Calculations with PBE in VASP 6.6.1 were used to determine the biaxial strain in the (100) plane at which MgTiCu2O4 (C2/m) attains a volume per atom of 12.24 Å³, within 0.03 Å³. Within this study, runs can be made at 0, +1, +2 and +3 % and at no other setting.

The first run, at +1 %, gives 11.88 Å³. At this stage the result was too low. It is known that stretching a crystal usually gives it more volume, so +3 % was chosen next, giving 12.25 Å³. No further settings were tried, as this value falls within the tolerance. The search thus required two runs.